# Identifying a crystal with a target effective electron mass among crystals that contain barium

Which of 9 crystals that contain barium has an effective electron mass of 0.462 mₑ, within 0.030 mₑ? We calculated the effective electron mass with PBE in VASP 6.6.1, one candidate at a time. The band gap of each candidate, known from earlier calculations, is listed in the following table.

| candidate | band gap (eV) |
|---|---|
| Ba3CdF8 (Pm-3m) | 4.5 |
| BaSrHf2O6 (P4/mmm) | 3.6 |
| BaCdSO (R3m) | 1.6 |
| Ba2LiReO6 (Fm-3m) | 1.8 |
| Ba4Zr5SnO15 (Cmmm) | 3.1 |
| BaSnO3 (Imma) | 0.4 |
| BaMgSe2 (R-3m) | 1.8 |
| Ba4SnPbO8 (P2/m) | 1.4 |
| Ba2CaHf3O9 (Amm2) | 3.7 |

Earlier results establish a tendency within crystals that contain barium: those with a larger band gap mostly have a larger effective electron mass. The candidates were chosen with this in mind.

The search started with Ba2CaHf3O9, whose effective electron mass comes out as 0.598 mₑ.

The value lies above the target. The next candidate, BaSrHf2O6, has a smaller band gap of 3.6 eV and gives 0.481 mₑ.

This crystal thus satisfies the target of 0.462 mₑ within the tolerance and is the one sought.